The aim was a minimum direct gap of 2.797 eV for Na2Zn2O3 (P2_1/c), within 0.006 eV, by varying the biaxial strain in the (100) plane. Calculations used HSE06@PBE in GPAW. All structures were first relaxed with r2SCAN. Only -3.6, -2.4, -1.2 and 0 % are available as settings for the runs.

A first calculation at -1.2 % yields 2.840 eV. This is too high. To find the direction, we made a second run at 0 %, which gives 2.799 eV. This meets the target within the tolerance. The search required two runs.